Among 15 crystals of space group Cmc2_1 that contain arsenic, one with a volume per atom of 20.0 Å³, within 0.8 Å³, is sought. Candidates are calculated one at a time with MACE-MPA-0 in MACE.

For all candidates, the mean atomic mass is known in advance:

```
candidate  mean atomic mass (u)
Ba2CaAs2                     93
BaCa2As2                     73
Al3As2P                      44
In3SbAs2                    103
Ge2As2O                      62
In3Sb2As                    110
Ba2PbAs2                    126
Ga3Sb2As                     88
MoAsP                        67
GaB2As3                      53
In3As2N                      85
Al3AsN2                      31
Ga2BAs3                      63
In3AsN2                      75
Ba2MgAs2                     90
```

Earlier results for crystals of space group Cmc2_1 that contain arsenic show that those with a higher mean atomic mass mostly have a larger volume per atom. The choice of candidate follows this rule.

1. First, Al3AsN2 is calculated, giving 13.7 Å³.
2. The result is too low, which points to a higher mean atomic mass. The next candidate is therefore GaB2As3, with a mean atomic mass of 53 u, and it gives 16.6 Å³.
3. The last two results, joined by a straight line, point to a mean atomic mass of about 79 u. Of the remaining crystals, In3AsN2, with 75 u, is closest and gives 19.4 Å³.

This crystal is therefore the one sought, found after three runs.